### Locating the pressure that gives KHF2 (I4/mcm) a chosen lattice parameter c

Calculations with PBEsol, run in VASP, are used to find the pressure at which KHF2 (I4/mcm) has a lattice parameter c of 5.9739 Å to within 0.0400 Å. Runs can be performed only at 0, 4, 8 and 16 GPa.

First run: 6.7435 Å at 0 GPa. The value so far is too high. Since pressure usually shortens the lattice parameters, the next setting is 4 GPa, which gives 6.4536 Å. By a linear estimate the target lies at about 10.6 GPa. The nearest setting is 8 GPa, and it returns 6.2567 Å. A linear estimate from the last two runs puts the target near 13.7 GPa. The closest setting available, 16 GPa, gives 5.9708 Å. This is within the tolerance, so the search ends.